Biaxial strain in the (001) plane required for a given volume per atom of Fe2Co3Ni3 (Pmmm)

The question is which biaxial strain in the (001) plane brings the volume per atom of Fe2Co3Ni3 (Pmmm) to 11.008 Å³, within 0.020 Å³. It is answered by SevenNet-0 calculations carried out with SevenNet 0.13.0. Runs are available at 0, +1.5, +3 and +4.5 % and at no intermediate or further settings.

The first calculation is done at 0 % and gives 10.972 Å³.

So far the result is too low. From physics, stretching a crystal usually gives it more volume. Accordingly, +1.5 % was run next, and it gave 11.053 Å³. The target of 11.008 Å³ lies between the results for 0 % and +1.5 %, which are neighbouring settings, but neither result is within the tolerance. The closest is 0 %, with 10.972 Å³. A straight line between the two results reaches the target at about +0.7 %.